Aim: find which of 9 crystals that contain germanium reaches a volume per atom of 19.62 Å³, give or take 0.40 Å³. Method LDA, program CP2K, one crystal at a time. The candidates with their known mean atomic mass:

```
candidate	structure	mean atomic mass (u)
Ga4GeTe7	P-3m1	103.73
GeSn2Te2Se	P3m1	107.37
Ge3SnTe4	C2/m	105.88
Si5Ge11	P3m1	58.71
ZrGe	Pnma	81.93
Ge3C	P-4m2	57.48
ZrGePb2N4	Cm	79.29
SiGeCO6	P2	23.19
Ge2SeS	R-3m	64.07
```

Among crystals that contain germanium, a higher mean atomic mass has mostly gone with a larger volume per atom in earlier results, so I let the mean atomic mass guide my choice.

For Ge3SnTe4, the first candidate, the volume per atom is 26.74 Å³. That is above the target. I move to a lower mean atomic mass and take Ge2SeS (64.07 u), which gives 19.75 Å³. That is the one. I stop here.